### Matching a prescribed longitudinal speed of sound within crystals that contain osmium

Among 9 crystals that contain osmium, one with a longitudinal speed of sound of 5.52 km/s within 0.07 km/s is sought. Candidates are calculated one after another using PBE in the unnamed code. Already known for all candidates is the mean atomic mass, shown in the table below.

```
candidate    structure  mean atomic mass (u)
OsO3         ReO3 type                 59.56
NbOsO4            Cmmm                 57.86
OsS2              Pa-3                 84.78
Ti8Mn4BeOs3      Pm-3m                 73.90
OsAs2             Pnnm                113.36
K2OsMoO6        P4/mmm                 46.04
OsBiP           Pmn2_1                143.39
OsAsP           Pmn2_1                 98.71
OsSbP           Pmn2_1                114.32
```

For crystals that contain osmium, previous results show a lower longitudinal speed of sound in most cases where the mean atomic mass is higher. This relation directs the search.

For the first candidate, Ti8Mn4BeOs3, the calculation gives 5.65 km/s. A result above the target calls for a crystal with a higher mean atomic mass. The next candidate, OsAsP (98.71 u), gives 5.99 km/s. For OsAsP, the value departs from the target rather than approaching it. The mean atomic mass thus accounts for only part of the variation, and further candidates are needed. As the result exceeds the target, the next candidate has a higher mean atomic mass. This is OsAs2, at 113.36 u, which gives 5.47 km/s. The result matches the target of 5.52 km/s within the tolerance, so this is the crystal that was looked for.